Calculations with PBE in CP2K are used to find the strain along [0001] under uniaxial stress at which Cd2SeS (P3m1) attains a volume per atom of 28.561 Å³, to within 0.020 Å³. Calculations are available only at the settings 0, +1, +2 and +3 %.

At 0 %, the initial run gives 28.341 Å³. Physical reasoning fixes the next step. The present value is too low, and stretching a crystal usually gives it more volume, so the search continues with +2 %, giving 28.571 Å³. The result therefore matches the target of 28.561 Å³ within the tolerance, and no further runs are needed.